### Data for magnesium-doped crystals: locating a given change in volume per atom

Calculations with PET-MAD-S 1.6+D3(BJ) in UPET are used to find, among 11 magnesium-doped crystals, one whose change in volume per atom is 1.41 % within 0.07 %. Candidates are taken one at a time. Previous calculations give the distance to the site's neighbours for each of the candidates. These values are set out in the table that follows.

```
candidate    crystal structure                                                                 defect  mean distance to neighbours (Å)
AlSb                    Cmc2_1  Mg-doped, +0.5% biaxial strain in the (11-20) plane, cell of 32 atoms                            2.772
Al2CdSe4                   I-4                                             Mg-doped, cell of 35 atoms                            2.543
Na2LiSbO4                P-6m2     Mg-doped, −1% biaxial strain in the (0001) plane, cell of 32 atoms                            1.992
As2Te3                    C2/m                                             Mg-doped, cell of 30 atoms                            2.911
GaIn3N4                  P-43m                                             Mg-doped, cell of 32 atoms                            2.085
Zn5HgSe3S3                P3m1                                             Mg-doped, cell of 36 atoms                            2.513
Ga5AsP4                     Cm                                             Mg-doped, cell of 30 atoms                            2.470
Bi2Sb2Te5Se                P-1                                             Mg-doped, cell of 30 atoms                            2.954
Cu2ZnSnS4                  I-4                                             Mg-doped, cell of 32 atoms                            2.426
Ga2In3P5                   R3m                                             Mg-doped, cell of 30 atoms                            2.476
GaSb               zinc blende                                             Mg-doped, cell of 32 atoms                            2.731
```

Previous work on magnesium-doped crystals shows that a larger distance to the site's neighbours usually goes with a smaller change in volume per atom. Within magnesium-doped crystals, this serves as a guide when choosing which candidate to calculate. First, Mg-doped Al2CdSe4 is calculated, giving a change in volume per atom of 0.53 %. Since the result falls short of the target, Mg-doped Cu2ZnSnS4 is chosen next for its smaller distance to the site's neighbours of 2.426 Å. Its value is 1.84 %. The last two results, taken on a straight line, point to a distance to the site's neighbours of about 2.464 Å. Of those still untried, Mg-doped Ga5AsP4 (2.470 Å) lies closest, and it gives 1.42 %. The search therefore ends here, after three runs, with this crystal as the answer.